Using HSE06@PBE in GPAW, we search for the number of layers at which the minimum direct gap of SnS2 (CdI2 type) equals 2.609 eV, give or take 0.008 eV. The crystal structures had been relaxed beforehand with a different method, r2SCAN+D3(BJ). Since calculations could be done at 1, 2, 3 and 5 layers only, the question must be answered among these values.

The search opens with a run at 2 layers, which gives 2.630 eV. We are above the target, but one result is not enough to fix the direction. A run at 3 layers gives 2.610 eV. The result is therefore acceptable and no further runs are needed.